We looked for the number of layers at which the band gap of ZrS2 (CdI2 type) comes to 1.099 eV, allowing a tolerance of 0.010 eV. Each run used LDA in Quantum ESPRESSO 7.5. The crystal structures were relaxed beforehand with r2SCAN+D3(BJ), a different method from the one used for the values here. Bear in mind that we can only look at 1, 2, 3 and 5 layers, since those are the settings for which runs can be done here.

The search begins at 2 layers, which gives 1.016 eV. This falls short of the target, but a single run cannot tell which way to go. A second run at 5 layers gives 0.870 eV.

The last step went the wrong way, so the next run is at 1 layer, on the other side. It gives 1.093 eV. The search is finished: the result lies within the tolerance, reached in three runs.